# Elastic constant C11 target across crystals of space group R-3

Target: elastic constant C11 of 206.48 GPa, tolerance 4.00 GPa, among 15 crystals of space group R-3. Elastic constant C11 is computed per candidate, using MACE-MPA-0 in MACE 0.3.16. Earlier calculations supply volume per atom for all candidates, listed below.

| candidate | volume per atom (Å³) |
|---|---|
| Zn2SiSnO6 | 10.66 |
| ZrCdB2O6 | 11.44 |
| La2AlFeO6 | 11.85 |
| La2MnCdO6 | 13.34 |
| SnPbB2O6 | 12.55 |
| Sc3AlO6 | 11.11 |
| Sc3InO6 | 12.32 |
| TaNbAg2O6 | 12.56 |
| Cu2ReMoO6 | 11.22 |
| Mg3SeO6 | 10.63 |
| Sr2LaRuO6 | 15.12 |
| SiPbB2O6 | 10.61 |
| BaY2FeO6 | 15.72 |
| GePbB2O6 | 11.36 |
| FeNiGe2O6 | 11.38 |

The choice follows a trend seen before in crystals of space group R-3. A larger volume per atom there mostly means a lower elastic constant C11.

Starting with BaY2FeO6, the elastic constant C11 comes out as 178.90 GPa. Result too low. Next candidate Sr2LaRuO6, volume per atom 15.12 Å³, smaller than before. Result 197.91 GPa. The result is below target, so La2MnCdO6, with a smaller volume per atom of 13.34 Å³, is next. It gives 208.94 GPa. That matches the target of 206.48 GPa, so this crystal is the answer. Search closed after three runs.